Target: an elastic constant C12 of 27.2 GPa, within 3.0 GPa, among 14 crystals of space group P-43m. Candidates are run one by one with PET-OMat-S in UPET.

For each candidate, the formation energy from earlier calculations is as follows.

| candidate | formation energy (eV/atom) |
|---|---|
| Na3CaYSe4 | -1.288 |
| GaIn3N4 | -0.072 |
| Ni4N | 0.172 |
| Ba4GeBr4 | -1.579 |
| Ca4GeBr4 | -1.422 |
| GaIn3As4 | -0.247 |
| Na3YMgSe4 | -1.135 |
| Mg4VN4 | -0.395 |
| Zn3Cu3P4 | 0.033 |
| Si7Ge | 0.008 |
| Sr4GeBr4 | -1.517 |
| AlIn3P4 | -0.325 |
| GaIn3Sb4 | -0.110 |
| Si5Sn3 | 0.148 |

The choice is guided by earlier results for crystals of space group P-43m: where the formation energy is higher, the elastic constant C12 is mostly higher as well.

1. The first candidate is GaIn3N4. Its elastic constant C12 comes out at 101.9 GPa.
2. That is too high, so a crystal with a lower formation energy is next: Na3YMgSe4, at -1.135 eV/atom. It gives 31.3 GPa.
3. Joining the last two results by a straight line points to a formation energy of about -1.197 eV/atom. Among the rest, Na3CaYSe4, at -1.288 eV/atom, is closest. Its result is 27.1 GPa.

That matches the target of 27.2 GPa, so this is the crystal sought. The search ends after three runs.